### Search over strain along [0001] under uniaxial stress for the target uniaxial stress of Y2C (R-3m)

At which strain along [0001] under uniaxial stress does the uniaxial stress of Y2C (R-3m) reach -3.101 GPa, within 0.300 GPa? We answer this with PBEsol calculations in GPAW. For this question, the workflow performs runs at -3, -1.5, +1.5 and +3 % and at no intermediate setting.

A first run at -1.5 % returns -1.554 GPa.

Because more stretching needs more tensile stress, a result that is too high points to -3 % as the next setting. That run gives -3.226 GPa.

That is within the tolerance, which ends the search after two runs.

Between the runs, exactly -3.101 GPa corresponds to about -2.89 % by interpolation.